# Screening of crystals that contain aluminium for a target transverse speed of sound

Using SevenNet 0.13.0 and SevenNet-0+D3(BJ), the transverse speed of sound of 10 crystals that contain aluminium is calculated one candidate at a time until a value of 1.770 km/s within 0.080 km/s is found.

Values of mean nearest-neighbour distance from earlier calculations are available for all candidates. They are given below.

| candidate | structure | mean nearest-neighbour distance (Å) |
|---|---|---|
| AlGaSe3 | Cm | 2.443 |
| Al5As4P | R3m | 2.421 |
| Na3AlGeSe | Ima2 | 2.730 |
| AlIn4P5 | R3m | 2.485 |
| Sc2AlGaO6 | Cm | 1.926 |
| AlGaInP3 | Cm | 2.385 |
| Al3As2P | I-4m2 | 2.409 |
| Lu2AlGaO6 | Cm | 1.957 |
| GaAlN2 | P3m1 | 1.910 |
| Ba2NbAlO6 | Fm-3m | 2.155 |

A trend is known from earlier results for crystals that contain aluminium: a larger mean nearest-neighbour distance mostly goes with a lower transverse speed of sound. It is applied here to guide the choice.

1. Calculation of the first candidate, Lu2AlGaO6, yields 2.803 km/s.
2. A larger mean nearest-neighbour distance is sought because the last value is too high. The candidate AlGaInP3 (2.385 Å) is taken and gives 2.763 km/s.
3. With the result too high, Na3AlGeSe is calculated next, as its mean nearest-neighbour distance of 2.730 Å is larger. The value obtained is 1.740 km/s.

This result is close enough to 1.770 km/s, and the crystal is taken as the one sought. In total, three runs were made.